The aim is to find the biaxial strain in the (001) plane at which the c-axis product of resistivity and mean free path of La (fcc) reaches 6.8 ×10⁻¹⁶ Ω m², within 0.1 ×10⁻¹⁶ Ω m². Calculations with PBEsol in the unnamed plane-wave code answer this. Runs were possible only at the settings -2, -1, +1 and +2 %.

The first run, at +2 %, gives 7.3 ×10⁻¹⁶ Ω m².
Since the first setting lies at one end of the range, a result that is too high leaves only one side open. The search moves to +1 %. This run gives 7.0 ×10⁻¹⁶ Ω m².
The target has not yet been reached in this direction. We go on to -1 %. The result is 6.8 ×10⁻¹⁶ Ω m².
The result is within the tolerance. No further runs are needed.

The table below lists all runs described above, in the order in which they were made.

```
strain (%),c-axis product of resistivity and mean free path (×10⁻¹⁶ Ω m²)
2,7.3
1,7.0
-1,6.8
```